Among 13 crystals that contain indium, we seek one with a band gap of 4.544 eV ± 0.090 eV, computing candidates in turn with PBE using GPAW 26.7.0. The underlying crystal structures were obtained by relaxation with PBEsol. Each candidate's mean atomic mass is available beforehand:

| candidate | mean atomic mass (u) |
|---|---|
| SrLiIn3P4 (P-43m) | 63 |
| Ga2InCu3Se3S3 (P31m) | 65 |
| KInP2S7 (C2) | 40 |
| AlGaIn4N6 (Cm) | 53 |
| NaInTe2 (I4/mcm) | 98 |
| AlInBi2 (R3m) | 140 |
| LiInF4 (Cmmm) | 33 |
| GaIn3SbP3 (Pmm2) | 79 |
| AlGa3In2Sb6 (Pmm2) | 100 |
| In8AsP7 (Fmm2) | 76 |
| NbIn3N4 (Pm-3m) | 62 |
| YInN2 (Cmmm) | 58 |
| Al2In2As3P (Cm) | 67 |

Earlier results show that crystals that contain indium with a higher mean atomic mass mostly have a smaller band gap. The selection follows this trend.

The calculation begins with NaInTe2 and yields 0.591 eV.

The result falls short of the target. Next is LiInF4, with a lower mean atomic mass of 33 u, which yields 4.596 eV.

With this result, the crystal matching 4.544 eV is found.